**Tuning the band gap of ZnSnO3 (R-3) by biaxial strain in the (0001) plane**

To pin down the biaxial strain in the (0001) plane at which ZnSnO3 (R-3) had a band gap of 3.073 eV, within 0.020 eV, a series of HSE06 runs was made in VASP 6.6.1. The atomic positions and cells came from an earlier relaxation with PBEsol. Only a fixed set of settings was available for the simulations: 0, +1, +2 and +3 %.

A first calculation at 0 % yielded 3.203 eV.

Since the first run, at one end of the settings, had landed too high, the remaining candidates all lay on one side of it. The calculation at +2 % followed and returned 2.940 eV.

A linear estimate from the last two runs put the target near +1.0 %, so the run was made at +1 %, the closest setting available. It gave 3.078 eV.

This matched 3.073 eV closely enough, and the search was complete.